### Finding the biaxial strain in the (110) plane that gives NaMnAs (P4/nmm) its wanted maximum atomic spin moment

For NaMnAs (P4/nmm), we search for the biaxial strain in the (110) plane that brings the maximum atomic spin moment to 3.35 μB, within 0.01 μB. Each run uses PBEsol in VASP. Only the settings -2.4, -1.2, 0, +1.2 and +2.4 % are available for a run, and the search stays within them.

We start at 0 % and obtain 3.32 μB. This is too low, and a single run does not show which way to go. A second run at -1.2 % gives 3.29 μB.

From a straight line through the last two points, the target lies at about +1.2 %. The nearest setting, +1.2 %, gives 3.35 μB. The search ends here, since the result matches 3.35 μB within the tolerance.

We now gather the runs described so far into one table, keeping the order in which they are carried out.

| strain (%) | max. spin moment of an atom (μB) |
|---|---|
| 0 | 3.32 |
| -1.2 | 3.29 |
| 1.2 | 3.35 |